We searched for the strain along [0001] under uniaxial stress that brings the mean nearest-neighbour distance of SiC (R3m) to 1.903 Å within 0.001 Å, using MACE-MPA-0 in MACE. The calculations are limited to 0, +1.5, +3 and +4.5 %.

Starting at 0 %, we obtain 1.900 Å.

With the value too low and given that stretching a crystal usually moves its atoms apart, the search continues at +1.5 %: 1.903 Å. That matches 1.903 Å within tolerance, so the search stops here, after two runs.